The search looks for the biaxial strain in the (001) plane that brings the strain normal to the plane of Sr2TiSnO6 (Fm-3m) to 1.39 % within 0.10 %, using SevenNet-l3i5 calculations in SevenNet. Only the settings -2, -1, +1 and +2 % are available for runs.

Starting at -1 %, the result is 0.70 %. The current value is too low. Since a crystal that is stretched in a plane usually gets thinner across it, the next run uses -2 %, which gives 1.45 %. This is within the tolerance, so the search ends.